This study searches among 12 crystals of space group I-42m for one with a band gap of 5.522 eV, to within 0.100 eV, calculating candidates one by one with PBEsol in the unnamed plane-wave code. For all candidates, the mean atomic mass is known in advance, as shown below.

```
candidate    mean atomic mass (u)
BaCaTi2O6                      37
NaGa2CuTe4                     92
LaYGa2O6                       46
AlAgHg2Se4                    106
La4MnFe3Si4                    74
Y2ScInF12                      35
Zn2AlAgO4                      41
Zn2AlAgTe4                     97
Zn2AlAgS4                      49
ZnGa2SiN4                      36
Al4CN2O                        20
Zn2AlAgSe4                     73
```

Among crystals of space group I-42m, a higher mean atomic mass has mostly gone together with a smaller band gap in earlier results, and the search uses this as a guide.

1. The search starts with Zn2AlAgS4. Its calculated band gap is 1.816 eV.
2. To raise the value toward the target, we move to a lower mean atomic mass with Y2ScInF12, whose mean atomic mass is 35 u. Its result is 5.503 eV.

That value is close enough to the target of 5.522 eV, so this crystal is the one sought.